## Target density of states near the Fermi level in crystals that contain niobium

The target is a density of states near the Fermi level of 0.422 states/eV per atom, within 0.010 states/eV per atom. The candidates are 13 crystals that contain niobium. They are calculated one after the other with HSE06 in the unnamed code. Before these calculations, the structures had been relaxed with r2SCAN.

Each candidate's mean atomic mass is already available. The table shows it:

```
candidate   structure  mean atomic mass (u)
NbSiC2         P6_3mc                  36.3
ZrNb2CN2         Imm2                  52.8
HfNb2C3         P-3m1                  66.7
ZrHf2NbN4      P4/mmm                  74.6
BaSrZrNbO6      F-43m                  50.5
NbRu3Si2       P4/mmm                  75.4
Nb4MoCN4         P3m1                  53.6
NbPtMo2        P4/mmm                 120.0
Nb2V2CN3         P3m1                  42.7
ZrNb3N4          Pmm2                  53.2
NbAu2          I4/mmm                 162.3
TaNbCN           Pmm2                  75.0
NbPd2          I4/mmm                 101.9
```

For crystals that contain niobium, mean atomic mass and density of states near the Fermi level mostly rise together in earlier results. A higher mean atomic mass thus points to a higher density of states near the Fermi level. This rule is limited to crystals that contain niobium.

We start with NbPtMo2, which gives 0.792 states/eV per atom. Too high. Next comes NbSiC2, whose mean atomic mass is lower at 36.3 u. Its result is 0.328 states/eV per atom. Drawing a straight line through the last two points gives a mean atomic mass near 53.3 u. ZrNb3N4, at 53.2 u, is the nearest remaining choice. It yields 0.305 states/eV per atom. The result for ZrNb3N4 moved away from the target, against the rule of thumb. So the mean atomic mass is not all that counts. The search continues. Since the result is too low, the next choice is NbRu3Si2, with a higher mean atomic mass of 75.4 u. The calculation gives 0.415 states/eV per atom. The result matches the target within the tolerance. The search ends with this crystal after four runs.